InAlN2 (P3m1): finding the right strain along [0001] under uniaxial stress for a target minimum direct gap

At which strain along [0001] under uniaxial stress does the minimum direct gap of InAlN2 (P3m1) come to 0.74 eV, give or take 0.02 eV? We answer this with PBEsol runs in VASP. The available settings are limited to -1.5, 0, +1.5 and +3 %, and the answer must be sought among these.

First run at 0 %: 0.63 eV.

Too low so far. To see which direction helps, a second run at −1.5 %: 0.73 eV. That is within the tolerance, so the search stops here after two runs.